The aim is to find which of 9 films with (110) faces has an ionisation energy of 5.18 eV, within 0.08 eV. The ionisation energy is calculated for one candidate at a time with PBEsol in Quantum ESPRESSO.

Values of mean nearest-neighbour distance from earlier calculations are collected for all candidates in the following table.

| candidate | crystal structure | film | mean nearest-neighbour distance (Å) |
|---|---|---|---|
| CdZnS2(110) | I-42d | 7.9 Å | 2.33 |
| HfSiO4(110) | I4_1/amd | 4.6 Å | 1.73 |
| Zn2SO(110) | P4/mmm | 7.1 Å | 2.18 |
| InSb(110) | zinc blende | 13.8 Å | 2.81 |
| Ba3Sr2S5(110) | – | 11 Å, Sr at the surface | 3.00 |
| AgCl(110) | rock salt | 9.6 Å | 2.66 |
| CdCN2(110) | I-42d | 13.8 Å | 1.45 |
| ZrPtGe(110) | half-Heusler | 10.8 Å | 2.59 |
| Ga5B2N7(110) | – | 11 Å, B at the surface | 1.77 |

Earlier results for films with (110) faces show that those with a larger mean nearest-neighbour distance mostly have a lower ionisation energy. This was used to guide the choice of the next candidate.

1. Ga5B2N7(110) is calculated first, with a result of 6.25 eV.
2. This is too high, so a crystal with a larger mean nearest-neighbour distance is next: Zn2SO(110), whose mean nearest-neighbour distance is 2.18 Å. It gives 5.20 eV.

This crystal is therefore the one the search was looking for.